We have 9 films with (001) faces, and we want to find one with a net spin moment per atom of 1.801 μB, within 0.010 μB. The net spin moment per atom is calculated with PW91 in GPAW, one candidate at a time. The atomic positions and cell shapes come from an earlier relaxation with PBE. Earlier calculations give us the density of states near the Fermi level of every candidate. These values are collected in the following table.

| candidate | crystal structure | film | DOS within 0.2 eV of the Fermi level (states/eV per atom) |
|---|---|---|---|
| FeReMo(001) | – | 13 Å, Re at the surface | 1.010 |
| FeMo2(001) | – | 13 Å, Mo at the surface | 0.918 |
| MnSi(001) | P2_13 | 9.0 Å | 0.545 |
| Co2Ni2AuPt(001) | – | 13 Å, Au at the surface | 1.294 |
| CoNiPt(001) | – | 13 Å, Pt at the surface | 1.243 |
| FeB(001) | – | 7 Å, B at the surface | 0.812 |
| Ni2Cu3(001) | – | 13 Å, Ni at the surface | 1.037 |
| Co(001) | fcc | 5.3 Å | 1.486 |
| Ga2Fe5B3(001) | – | 7 Å, Ga at the surface | 0.682 |

Earlier calculations on films with (001) faces show a trend that guides our choice: crystals of this kind with a higher density of states near the Fermi level mostly have a larger net spin moment per atom.

To begin, we calculate FeB(001) and obtain a net spin moment per atom of 0.717 μB. Too low, so next comes Co(001) with a higher density of states near the Fermi level of 1.486 states/eV per atom, giving 1.796 μB. This matches the target of 1.801 μB, so this crystal is the one we were looking for. The search took two runs.